Setting pressure so that CaHfAl2O6 (Imm2) has the wanted lattice parameter b

Question: at which pressure does the lattice parameter b of CaHfAl2O6 (Imm2) reach 7.297 Å, within 0.010 Å? Answered with PET-OMat-S calculations in UPET. Runs are limited to 0, 4, 8 and 12 GPa.

The first run, at 0 GPa, gives 7.492 Å. So far the result is too high. Because pressure usually shortens the lattice parameters, the search moves to 8 GPa. The result there is 7.353 Å. From a linear estimate, the target lies at about 11.2 GPa. Running the nearest setting, 12 GPa: 7.294 Å. This meets the target within the tolerance, and no further runs are needed.